### Finding the strain along [0001] under uniaxial stress at which TeO3 (R-3c) reaches a target band gap

We seek the strain along [0001] under uniaxial stress at which the band gap of TeO3 (R-3c) reaches 1.271 eV within 0.010 eV, using calculations with PBEsol+D3(BJ) in GPAW. All crystal structures were relaxed beforehand with r2SCAN. Computations were restricted to -1.5, 0, +1.5 and +3 %.

Starting at 0 %, the result is 1.488 eV.

Too high, but with one run the direction is unknown. A second run at +3 % gives 1.275 eV.

This meets the target within tolerance, which ends the search.